A target Grüneisen parameter among crystals of space group P-6m2 that contain nitrogen

Which of 9 crystals of space group P-6m2 that contain nitrogen has a Grüneisen parameter of 1.525, within 0.009, is determined by calculating the Grüneisen parameter for one candidate at a time with PBEsol in VASP 6.6.1.

The shear modulus of each candidate is known from earlier calculations and is listed below.

```
candidate	shear modulus (GPa)
TiMoN2	228
Ta2NbN3	248
TiWN2	244
Ta2MoN3	206
VWN2	242
Ta2VN3	253
ZrTiN2	150
TiNbN2	188
NbVN2	237
```

Earlier results for crystals of space group P-6m2 that contain nitrogen show that those with a higher shear modulus mostly have a smaller Grüneisen parameter. For crystals of space group P-6m2 that contain nitrogen, this is used to guide the choice.

The first candidate is NbVN2, with a calculated Grüneisen parameter of 1.512. A lower shear modulus is sought because the last value is too low. The candidate TiMoN2 (228 GPa) is taken and gives 1.518. This result is close enough to 1.525, and the crystal is taken as the one sought. In total, two runs were made.